Using UPET with PET-OMat-S, we calculate the elastic constant C44 of 15 crystals that contain zirconium one at a time, until one reaches 36.30 GPa within 4.00 GPa.

From earlier calculations, the mean nearest-neighbour distance of every candidate is already known:

```
candidate	mean nearest-neighbour distance (Å)
ZrTiCr2N4 (P4/mmm)	2.09
Zr3Hf3N8 (R-3m)	2.13
ZrTiMoN3 (P3m1)	2.17
ZrHfSiGeS2 (P-4m2)	2.64
ZrO2 (rutile)	2.12
Zr3Ti3SiGe2 (P-62m)	2.69
ScZrMnCo (P4mm)	2.73
Cs2ZrPCl (P-6m2)	3.09
ZrPt (CsCl type)	2.91
ZrCo2Si6 (P-3m1)	2.35
ZrCoSi2 (P4/mmm)	2.72
Zr2WSi2 (P4/mbm)	2.57
Zr3TiN4 (Pm-3m)	2.26
ZrTiC2 (P6_3mc)	2.05
ZrRh (CsCl type)	2.85
```

Guiding the search is a trend seen earlier in crystals that contain zirconium, whose members with a larger mean nearest-neighbour distance mostly show a lower elastic constant C44.

The first candidate is ZrHfSiGeS2, with an elastic constant C44 of 78.44 GPa. The value lies above the target. Next is ZrPt, whose mean nearest-neighbour distance of 2.91 Å is larger, and it gives 24.22 GPa. A straight line through the last two results puts the target at a mean nearest-neighbour distance of about 2.85 Å. Of the candidates left, ZrRh comes nearest with 2.85 Å, and it gives 38.80 GPa. After three runs, ZrRh gives 38.80 GPa, which meets the target of 36.30 GPa.